### Searching crystals that contain indium for a target band gap

I looked for a crystal among 14 crystals that contain indium with a band gap of 0.74 eV, give or take 0.10 eV. Each candidate was calculated in turn with LDA in VASP. All structures come from an earlier relaxation with PBEsol.

The candidates, with their known mean atomic mass:

```json
[
  {"candidate": "In6Se7", "structure": "P2_1/m", "mean atomic mass (u)": 95.52},
  {"candidate": "SrAl2InSb", "structure": "P3m1", "mean atomic mass (u)": 75.63},
  {"candidate": "AlInCu2O4", "structure": "P-3m1", "mean atomic mass (u)": 41.61},
  {"candidate": "InOF", "structure": "R-3m", "mean atomic mass (u)": 49.94},
  {"candidate": "Sr2TaInO6", "structure": "I4/m", "mean atomic mass (u)": 56.70},
  {"candidate": "In2CO", "structure": "R-3m", "mean atomic mass (u)": 64.41},
  {"candidate": "MgIn2S4", "structure": "spinel", "mean atomic mass (u)": 54.60},
  {"candidate": "In5BP6", "structure": "Cm", "mean atomic mass (u)": 64.23},
  {"candidate": "Sc3AlInN5", "structure": "Imm2", "mean atomic mass (u)": 34.67},
  {"candidate": "Cr4InAuS8", "structure": "F-43m", "mean atomic mass (u)": 55.45},
  {"candidate": "ScAl2InN4", "structure": "I-4", "mean atomic mass (u)": 33.72},
  {"candidate": "Al3InAs3P", "structure": "Pm", "mean atomic mass (u)": 56.44},
  {"candidate": "GaInTl2Se4", "structure": "P2/m", "mean atomic mass (u)": 113.65},
  {"candidate": "ScInN2", "structure": "P-4m2", "mean atomic mass (u)": 46.95}
]
```

Among crystals that contain indium, a higher mean atomic mass has mostly gone with a smaller band gap in earlier results, so I let that guide which candidate to try.

I started with Cr4InAuS8, which gives 0.00 eV. To bring the value up I chose AlInCu2O4, with a lower mean atomic mass (41.61 u). It gives 0.80 eV. That is close enough to 0.74 eV, so the search ends with this crystal.